The aim of this search is the biaxial strain in the (0001) plane that brings the volume per atom of Ru6WMo (P-6m2) to 13.53 Å³ within 0.04 Å³. All runs use PBEsol in VASP 6.6.1. For this question I am limited to the settings -2, -1, 0, +1 and +2 %, and I cannot place runs between them.

My first calculation was at 0 %. The result is 13.83 Å³. The value so far was too high. Since stretching a crystal usually gives it more volume, I moved to -1 %, on the side this points to, and obtained 13.64 Å³.

A straight line through the last two runs reaches the target at about -1.6 %. The nearest available setting is -2 %, which gives 13.46 Å³. Neither -2 % nor -1 % gives a result within the tolerance, although they are neighbouring settings and the target of 13.53 Å³ lies between their results. The nearest I can get is -2 %, with 13.46 Å³. By a straight line between the two results, the target would be reached at about -1.6 %.